### Finding the share of Ge replaced by P that gives WGe (P2_13) a chosen lattice parameter a

The target is a lattice parameter a of 4.9462 Å for WGe (P2_13), with a tolerance of 0.0030 Å. Runs with r2SCAN in the unnamed plane-wave code are made at different values of the share of Ge replaced by P until it is met. The accessible settings are limited to 0, 6.25, 12.5 and 25 %.

The search begins at 6.25 %, which yields 4.9633 Å. The result lies above the target. A single run gives no direction, so the next run is at 25 %. This yields 4.9374 Å. The target lies between the results at 6.25 % and 25 %. The next run is therefore at 12.5 %, between the two. It gives 4.9544 Å. No available setting meets the target of 4.9462 Å. The results for 12.5 % and 25 % lie on either side of it. 12.5 % comes closest, at 4.9544 Å. Linear interpolation places the target near 18.5 %.